## Selection from crystals of space group R-3m for a given density

10 crystals of space group R-3m are candidates. Target density: 7.748 g/cm³, within 0.200 g/cm³. Each is calculated in turn with PBE in VASP 6.6.1.

Candidates and their known mean atomic mass:

```
candidate   mean atomic mass (u)
Cr3In2                        77
Li2ScVRh4                     65
CoPdIr2Si8                    65
Ti5Al2C3                      33
RbKCd2O3                      57
KBiS2                         78
ZrV3C4                        37
CoPdPt2Si8                    65
LuTaS2                       105
FePd                          81
```

Among crystals of space group R-3m, a higher mean atomic mass has mostly gone with a higher density in earlier results. The choice follows this. The first candidate, CoPdPt2Si8, gives 7.016 g/cm³. The value lies below the target, and a candidate with a higher mean atomic mass is taken: Cr3In2 (77 u), which gives 7.804 g/cm³. 7.804 g/cm³ for Cr3In2 meets the target of 7.748 g/cm³, after two runs.